**Working out the thickness of a hydrogen-capped film with (100) faces needed for a given ionisation energy in SiGe (Pnma)**

We wanted to find the thickness of a hydrogen-capped film with (100) faces at which SiGe (Pnma) had an ionisation energy of 4.257 eV, give or take 0.008 eV. For that we ran PBE in SIESTA. Only the settings 9.8, 13.1, 16.3 and 19.6 Å are admissible for the calculations.

We started at 19.6 Å and got 4.231 eV. That first run, at the outermost setting, gave a value that was too low. Nothing lay past it, so we went the other way to 13.1 Å, and the result was 4.309 eV. We had the target bracketed by 13.1 Å and 19.6 Å, so we picked 16.3 Å from the range between them and got 4.261 eV. This was close enough to 4.257 eV, so no further runs were needed.